## Searching crystals of four elements for a target transverse speed of sound

I looked for a crystal among 14 crystals of four elements with a transverse speed of sound of 1.942 km/s, give or take 0.100 km/s. Each candidate was calculated in turn with PET-OMAD-S in UPET. The table below gives the volume per atom of each candidate, taken from earlier calculations.

```
candidate,structure,volume per atom (Å³)
Cd6TeSe3S2,C2,27.8
Ta2Nb3WC6,C2/m,10.9
Ga6SbAs2P3,P3m1,22.2
ZrHf2Ti2N5,C2/m,10.7
ZnInPTe,R3m,26.7
SiGe4SnPb2,I-4,27.9
Sc3Ga3In2N8,Pm,13.4
Zr4HfCN4,Imm2,11.9
GeSnTeSe,P4/mmm,26.5
Rb2TaNbO6,Fm-3m,13.0
Ti3TaNb2C6,P2/m,10.5
Pd3PtSiGe3,Imm2,15.1
MgZn5Te3S3,P31m,24.1
Sr2Hf2Pb2Bi,Cc,29.2
```

Earlier results for crystals of four elements show that those with a larger volume per atom mostly have a lower transverse speed of sound. I used this to guide the choice. For Sr2Hf2Pb2Bi, the first one I calculated, the transverse speed of sound is 1.308 km/s. That is too low, so next is a crystal with a smaller volume per atom: MgZn5Te3S3, with 24.1 Å³. It gives 2.154 km/s. Linear estimate: volume per atom of about 25.4 Å³. Nearest candidate left: GeSnTeSe (26.5 Å³), result 1.967 km/s. This crystal is the match, and the search is finished after three runs.